The search is for a crystal among 14 crystals that contain zirconium whose effective electron mass is 0.82 mₑ within 0.02 mₑ. Calculations with WC in SIESTA 5.4.2 are done for one candidate at a time. The crystal structures had been relaxed beforehand with PBE, a different method from the one used here.

For each candidate, minimum direct gap is already known from earlier calculations and is listed here:

| candidate | structure | minimum direct gap (eV) |
|---|---|---|
| Ca2ZrSnO6 | Pmm2 | 2.684 |
| ZrGeO4 | P-4m2 | 0.823 |
| Ba2SrZr3O9 | P-3m1 | 3.254 |
| ZrHfO4 | P-4m2 | 4.227 |
| ZrSi2GeO8 | I-4m2 | 1.027 |
| ZrSiGeO6 | P2 | 4.525 |
| ZrHfSn2O8 | C2/m | 1.804 |
| Zr3HfO8 | Amm2 | 4.095 |
| Sr2ZrTiO6 | P4/mmm | 2.338 |
| Ba2ZrPbO6 | P4/mmm | 1.284 |
| CaZrO3 | cubic perovskite | 3.535 |
| ZrHfGe2O8 | C2/m | 1.137 |
| Ba3ZrTi2O9 | Amm2 | 3.035 |
| Ba2ZrSnO6 | P4/mmm | 2.922 |

The choice was guided by a trend seen in earlier results for crystals that contain zirconium: a larger minimum direct gap mostly comes with a larger effective electron mass. The first candidate is ZrHfO4, for which an effective electron mass of 0.85 mₑ is obtained. The value is too high. A candidate with a smaller minimum direct gap, Zr3HfO8 at 4.095 eV, was calculated next and yields 0.82 mₑ. This crystal meets the tolerance and is the one that was looked for.